This search targets a mean nearest-neighbour distance of 2.4035 Å (within 0.0005 Å) for InCuSe2 (I-42d), varying the thickness of a film with (110) faces. All runs use PBEsol in VASP. Runs can be performed at 6.1, 8.2, 10.2 and 12.2 Å, but not at any intermediate setting.

We start at 10.2 Å, which gives 2.4144 Å.

That is above the target. A second run, at 8.2 Å, gives 2.4037 Å and shows the direction.

This lies within the tolerance, which completes the search.